The question is at which thickness of a hydrogen-capped film with (11-20) faces the ionisation energy of SiGe (wurtzite) reaches 5.095 eV, within 0.030 eV. Calculations with PBE in Quantum ESPRESSO answer it. Runs are available only at 5.9, 7.9, 9.9 and 11.9 Å.

The first setting is 11.9 Å. It gives 4.512 eV. The starting setting was the most extreme one available. Its value fell short of the target. Settings on the far side do not exist, so the search moved the other way. With 9.9 Å, the value is 4.628 eV. The step went the right way. It did not reach the target, so 7.9 Å is next. It gives 4.795 eV. The result is closer but not yet there. A run further on, at 5.9 Å, gives 5.100 eV. This is within the tolerance of the target, so the search stops.